Starting from 13 crystals that contain magnesium, candidates were calculated one by one with SevenNet-l3i5 in SevenNet to find one with a mean nearest-neighbour distance of 2.67 Å, within 0.03 Å.

The following table lists the mean atomic mass of each candidate, which was known before any calculation.

| candidate | structure | mean atomic mass (u) |
|---|---|---|
| MgTa2O6 | P4_2/mnm | 54 |
| MgZn2CdO4 | P3m1 | 41 |
| MgCr2Se4 | spinel | 63 |
| Mg3Ni8Pd | P-4m2 | 54 |
| MgBiSbO6 | P4_2nm | 50 |
| Mg2TeSe | R3m | 64 |
| MgScGe | P6_3/mmc | 47 |
| Mg3Ag2P2Se | P4/mmm | 54 |
| Mg2Zr3O8 | P6_3mc | 35 |
| MgCo4Ge | P-6m2 | 55 |
| MgZn2CdO4 | Pm | 41 |
| Mg4N | Pm-3m | 22 |
| CaMg2Bi2 | P-3m1 | 101 |

Candidates were chosen using a trend seen in earlier results for crystals that contain magnesium, where a higher mean atomic mass mostly came with a larger mean nearest-neighbour distance.

First, Mg2Zr3O8 was calculated, giving 2.09 Å. Being too low, this pointed to a crystal with a higher mean atomic mass. The choice was MgCr2Se4, with 63 u, and it gave 2.56 Å. From the last two results, a straight line pointed to a mean atomic mass of about 70 u. The remaining crystal closest to this was Mg2TeSe, with 64 u. Its result was 2.66 Å. The search ended here, since this crystal was the one being looked for.